The goal is to find which of 9 crystals of space group P1 has a band gap of 0.6 eV, within 0.1 eV. The band gap is calculated with r2SCAN in the unnamed code, one candidate at a time.

The next table shows one value per candidate. It is the mean nearest-neighbour distance, taken from earlier calculations.

| candidate | mean nearest-neighbour distance (Å) |
|---|---|
| Zn4Si3GeN8 | 1.81 |
| ZnBeTeSe | 2.37 |
| GaAg2BSe3S | 2.19 |
| LuYAl6O12 | 1.82 |
| Ta5NbC2N | 2.17 |
| Zn2HgS3 | 2.36 |
| GeSnSeS3 | 2.28 |
| AlGa2In3As6 | 2.50 |
| KNaLi6Pb2O8 | 2.02 |

Earlier results for crystals of space group P1 show a trend. Those with a larger mean nearest-neighbour distance mostly have a smaller band gap. We use this to guide the choice. The first candidate is Zn2HgS3. Its band gap comes out as 1.2 eV. This result is too high. So the next candidate should have a larger mean nearest-neighbour distance. I chose AlGa2In3As6, with a mean nearest-neighbour distance of 2.50 Å. It gives 0.7 eV. The result lies within the tolerance. This crystal is the answer, found after two runs.